For Si3SnC4 (P3m1), we search for the biaxial strain in the (0001) plane that gives an in-plane stress of 12.8 GPa within 1.0 GPa, calculating each setting with GFN1-xTB in tblite. Keep in mind that calculations are available only at -3, -1.5, +1.5 and +3 %, so the answer has to be one of these settings.

Starting at +1.5 %, we find 7.0 GPa. So far the result is too low. Recall that more stretching needs more tensile stress. Following that, we try +3 % next and obtain 13.1 GPa. This meets the target of 12.8 GPa within the tolerance, so no further runs are needed.